The lattice parameter a of La2Zr2O7 (Fd-3m) as a function of share of Zr replaced by Hf

The goal is a lattice parameter a of 10.838 Å for La2Zr2O7 (Fd-3m), within 0.001 Å. We vary the share of Zr replaced by Hf and calculate with PBE in the unnamed code. Calculations are available only at 0, 25, 50, 75 and 100 %.

We start at 50 %. This gives 10.845 Å. This exceeds the target. A single run gives no direction. At 75 %, the result is 10.838 Å. This is within the tolerance of the target, so the search stops.